We are given 11 crystals that contain indium. We look for one whose Debye temperature equals 354.60 K to within 10.00 K. Each candidate is calculated separately with SevenNet-0 in SevenNet. We already know the volume per atom for every candidate from earlier calculations. They are collected in the following table.

| candidate | structure | volume per atom (Å³) |
|---|---|---|
| In2SiO5 | Pnma | 13.91 |
| InN | wurtzite | 16.08 |
| In4BiAs3 | P-43m | 32.17 |
| InAs | wurtzite | 29.63 |
| Sc3InO6 | R3 | 12.30 |
| Ga2In2SbP3 | Cm | 25.57 |
| InAs | zinc blende | 29.66 |
| Nb2GaInO8 | P2 | 11.86 |
| InP | wurtzite | 26.35 |
| In6IrSi2O8 | Fm-3m | 15.65 |
| InNiCuPd | Pmmm | 14.56 |

For crystals that contain indium, earlier results link the volume per atom to the Debye temperature. A larger volume per atom mostly comes with a lower Debye temperature. The search follows this trend. The search begins with InAs (wurtzite), which gives 188.35 K. This is too low. So we choose a crystal with a smaller volume per atom: InN, with 16.08 Å³. It gives 354.15 K. The tolerance is met. We have found the crystal after two runs.